Among 15 crystals of four elements, we look for one with a maximum zone-centre phonon frequency without LO shift of 637.64 cm⁻¹ within 20.00 cm⁻¹, calculating the maximum zone-centre phonon frequency without LO shift with PET-OMat-S in UPET 0.3.1 for one candidate at a time.

The table below collects the volume per atom of every candidate from earlier calculations.

| candidate | structure | volume per atom (Å³) |
|---|---|---|
| CoNi2PdGe4 | Pm | 14.26 |
| TiTaVB3 | Imm2 | 11.19 |
| Mg2ZnHgS4 | Cm | 23.27 |
| FeCo2NiB4 | Pm | 7.83 |
| K2RuMoO6 | P4/mmm | 12.24 |
| Al5InAs2N4 | Cm | 14.97 |
| Al2In4Sb3As3 | Cm | 30.69 |
| Zr2InCdNi | Cmmm | 19.99 |
| MnCoNiPt | Pmm2 | 12.68 |
| LiY3Mg2Pd2 | R-3m | 23.95 |
| La2ZnNiSb4 | P-4m2 | 25.10 |
| AlGaPN | Pmm2 | 15.49 |
| Na2Zn3GeAs4 | C222 | 22.35 |
| SrMnNO2 | P4/mmm | 12.16 |
| ZrTi2V2N5 | Cm | 9.93 |

Earlier results for crystals of four elements show that those with a larger volume per atom mostly have a lower maximum zone-centre phonon frequency without LO shift. This guides the choice of candidates. For the first candidate, MnCoNiPt, the calculation yields 232.15 cm⁻¹. We continue with FeCo2NiB4, whose volume per atom is smaller at 7.83 Å³, because the last result is too low. This yields 722.18 cm⁻¹. From a linear estimate through the last two results, the target lies at a volume per atom of about 8.67 Å³. The closest remaining crystal, ZrTi2V2N5 (9.93 Å³), gives 626.15 cm⁻¹. This crystal meets the target of 637.64 cm⁻¹, and the search stops.